**CoNi2RuSi8 (P2/m): adjusting pressure to reach a target lattice parameter a**

We look for the pressure that brings the lattice parameter a of CoNi2RuSi8 (P2/m) to 6.685 Å, within 0.005 Å, calculating each setting with PBE in CP2K. Only the settings 0, 2.5, 5 and 7.5 GPa are available, so the search is limited to these values.

First setting: 0 GPa. Result: 6.753 Å. Because pressure usually shortens the lattice parameters and the current value is too high, the next setting to try is 2.5 GPa. This yields 6.719 Å.

A linear estimate based on the last two runs gives 5.0 GPa. Next is 5 GPa, the closest available setting, with a result of 6.688 Å. The result matches the target within the tolerance, so we stop here.